## Finding a wanted shear modulus among crystals that contain oxygen

Among 13 crystals that contain oxygen, we look for a shear modulus of 60.3 GPa, give or take 2.0 GPa. The candidates are calculated one after another using MACE-MPA-0 in MACE 0.3.16. The table below lists the formation energy for every candidate, taken from earlier calculations.

| candidate | structure | formation energy (eV/atom) |
|---|---|---|
| LaYSi2O7 | C2 | −3.3799 |
| KLaTiRuO6 | P4mm | −2.5297 |
| Na4PtO4 | I4/m | −1.3003 |
| Sr4Sb2O | I4/mmm | −1.6213 |
| ScAl2InO6 | R32 | −2.8439 |
| Li2O | antifluorite | −1.9117 |
| Ba4Se3O | Pm-3m | −2.0012 |
| La2LuTaO7 | Cmmm | −3.4715 |
| Zn5CuO6 | P3m1 | −1.3919 |
| Ti3CuAgP6TeO24 | R3 | −2.3350 |
| BaGeO3 | R-3m | −2.3126 |
| TaAlO4 | I-4m2 | −3.0425 |
| ScInAg2O4 | P-3m1 | −1.7992 |

Earlier results give us a hint for crystals that contain oxygen. Those whose formation energy is higher mostly have a shear modulus that is lower, so we pick candidates with that in mind. Our first calculation is for Li2O, and it gives a shear modulus of 57.5 GPa. We need to go up, so we try a lower formation energy: Ba4Se3O at −2.0012 eV/atom, which gives 24.9 GPa. With Ba4Se3O, the result went the wrong way, so the formation energy clearly is not the whole story. We keep searching. Since the result is below the target, we pick a crystal with a lower formation energy, namely TaAlO4 (−3.0425 eV/atom). It gives 72.4 GPa. The last two results, joined by a straight line, call for a formation energy of about −2.7772 eV/atom. We take ScAl2InO6, the nearest remaining match at −2.8439 eV/atom, and get 91.8 GPa. This time the rule of thumb fails: ScAl2InO6 takes us further from the target, which shows that the formation energy alone does not decide the outcome. We continue. With the result above the target, the next choice is BaGeO3, which has a higher formation energy of −2.3126 eV/atom. Its result is 61.3 GPa. That lies close enough to 60.3 GPa, so this is the crystal the search was meant to find.